### Exercise: finding a wanted band gap among crystals of space group P1

There are 15 candidates, all of them crystals of space group P1. We want one with a band gap of 3.8 eV, accurate to 0.1 eV. The calculations use r2SCAN, run in VASP. Before these calculations, all structures had been relaxed with PBEsol. The mean atomic mass of each candidate is already known. It is listed below.

```
candidate       mean atomic mass (u)
Al12BiSb2As3P6                 49.45
SiSn                           73.40
Fe4Sb3AsS4                     65.99
Al6GaInAs8                     59.11
Al2GaInSbAs3                   73.13
Al3Pd2Pt2Ge                    94.57
In12BiSb2As3P6                 93.37
Hg4Te2SeS                     146.07
Ga12BiSb2As3P6                 70.82
Si4SnC                         40.51
Sn6TeSe3S4                     86.07
KNa3H4S4                       20.03
Pt2Te3Se                      141.99
ZrHfTi2O8                      41.12
YScTa2O8                       51.98
```

We can use a trend found in earlier results for crystals of space group P1. In these crystals, the band gap is mostly smaller where the mean atomic mass is higher. That guides our choice. A first calculation for Pt2Te3Se yields a band gap of 0.0 eV. This is too low. So we choose a crystal with a lower mean atomic mass: YScTa2O8, with 51.98 u. It gives 3.8 eV. This is within the tolerance. So this crystal is the one we were looking for.